Crystals that contain nitrogen screened by density

This search looked among 8 crystals that contain nitrogen for one with a density of 11.72 g/cm³, within 0.30 g/cm³. Candidates were calculated one after another using MACE-MPA-0 in MACE. The mean atomic mass was available for all candidates before the search and is shown in the following table.

```
candidate          mean atomic mass (u)
AlGaB2N4 (Amm2)                   21.79
CrWMoN3 (P3m1)                    62.30
ZrSi5N8 (Pm)                      24.55
Ge4SN4O (Cm)                      39.46
ZrTa2N3 (I4/mmm)                  82.52
YScInN3 (Pm)                      48.45
Al2In2AsN3 (P3m1)                 50.07
Zr2CN (P-3m1)                     52.12
```

Among crystals that contain nitrogen, a higher mean atomic mass mostly went with a higher density in earlier results, and the search made use of this.

The first calculation, for ZrSi5N8, gave a density of 3.51 g/cm³. Being too low, this pointed to a crystal with a higher mean atomic mass. The choice was ZrTa2N3, with 82.52 u, and it gave 11.92 g/cm³. This crystal met the target of 11.72 g/cm³ and was therefore the one sought.